Finding the share of Rb replaced by Ag that gives RbCl (rock salt) the wanted band gap

I want to know at which share of Rb replaced by Ag the band gap of RbCl (rock salt) comes to 4.8 eV, within 0.2 eV. To find out, I run PBEsol calculations in Quantum ESPRESSO. For this question, I am limited to 0, 25, 50, 75 and 100 %.

A run at 50 % comes first, and it yields 1.3 eV.

Since the result lies below the target and one run says nothing about the direction, I add a run at 0 %, which gives 4.9 eV. The run at 0 % gives 4.9 eV and so meets the target. I stop here.